At which biaxial strain in the (100) plane does the in-plane stress of BaSrHfTiO6 (Pmmm) come to 6.7 GPa, within 0.7 GPa? I answered this with PET-OMAD-S calculations in UPET. The available settings are -2, -1, +1 and +2 %. No runs are possible between or beyond these values.

The first run, at -2 %, gave -8.2 GPa. The current value is too low. More stretching needs more tensile stress, so I chose -1 % as the next setting. It gave -3.9 GPa. A straight line through the last two runs reaches the target at about +1.5 %. The nearest setting available is +1 %, and it gave 3.5 GPa. The last two runs put the target at about +1.9 % on a straight line. At +2 %, the nearest available setting, I got 6.6 GPa. Since this lies within the tolerance, no further runs were needed. The search took four runs in total.